For ZrO2 (P2_1/c), the pressure is sought at which the band gap equals 5.718 eV within 0.030 eV. The search uses HSE06@PBE as implemented in GPAW. Note on method: the structures were relaxed with PBEsol ahead of, and independently of, the calculations reported here. Runs may be carried out at 0, 4, 8, 12 and 16 GPa, and at no other settings.

Run one is made at 0 GPa and gives 5.575 eV.

Next is 4 GPa, which gives 5.735 eV. It was chosen because the first run, at an extreme of the range, gave a value below the target, so only one side of the range was left to search.

The target is reached to within tolerance, and the search ends.

If the runs are interpolated, 5.718 eV itself would be reached at about 3.57 GPa.